Target: a maximum zone-centre phonon frequency without LO shift of 274.51 cm⁻¹, within 10.00 cm⁻¹, among 10 crystals of space group I4mm. Each candidate is calculated with PBEsol in the unnamed code, one after the other. The table below collects the bulk modulus of all candidates, as obtained in earlier calculations.

| candidate | bulk modulus (GPa) |
|---|---|
| BaIn2AuGe | 58.28 |
| BaAl3Cu | 62.08 |
| YScInN3 | 177.63 |
| TiWGe | 197.70 |
| HfTi2N2O | 259.88 |
| TiAlCu | 133.56 |
| Ti2NbC2N | 294.79 |
| ZrHfAlN3 | 261.08 |
| AlNiAg | 142.60 |
| AlCuRu | 189.14 |

In crystals of space group I4mm, the maximum zone-centre phonon frequency without LO shift is mostly higher when the bulk modulus is higher, as earlier results show. The search uses this trend to pick candidates. The first candidate is AlNiAg, with a maximum zone-centre phonon frequency without LO shift of 298.69 cm⁻¹. The result is too high, so the next candidate has a lower bulk modulus: TiAlCu, with 133.56 GPa. It gives 304.99 cm⁻¹. The result for TiAlCu moved away from the target, against the rule of thumb, so bulk modulus is not all that counts. The search continues. With the value too high, BaAl3Cu follows, with a lower bulk modulus of 62.08 GPa. It yields 278.49 cm⁻¹. The result is close enough to the target, and the search stops at this crystal.